The degree of spin polarisation near the Fermi level of crystals of space group P4mm and the closest match to a target

A degree of spin polarisation near the Fermi level of 75.32 %, within 2.00 %, is the target for a search among 8 crystals of space group P4mm. The calculations use AM05 in SIESTA 5.4.2, one candidate after another. Structural relaxation preceded these calculations and used PBEsol.

For each candidate, the mean atomic mass is already available:

```
candidate	mean atomic mass (u)
Ti2V2Mn2FeCo	52.78
MnFeCo3Pt3	109.10
MnFeCo3Ni3	57.96
ZnCo3Au3Pd	117.44
FeCo2Ni3	58.30
MnFe2Ni5Pt2	85.03
ZnCo3PdPt3	116.73
MnFeCo3Pd3	75.86
```

The search is guided by a trend seen in earlier results for crystals of space group P4mm: where the mean atomic mass is higher, the degree of spin polarisation near the Fermi level is mostly higher as well. The search starts with ZnCo3PdPt3, which gives 64.54 %. The value is too low. With a higher mean atomic mass of 117.44 u, ZnCo3Au3Pd is next and gives 74.69 %. The result lies within the tolerance, so this crystal is the one sought. The search took two runs.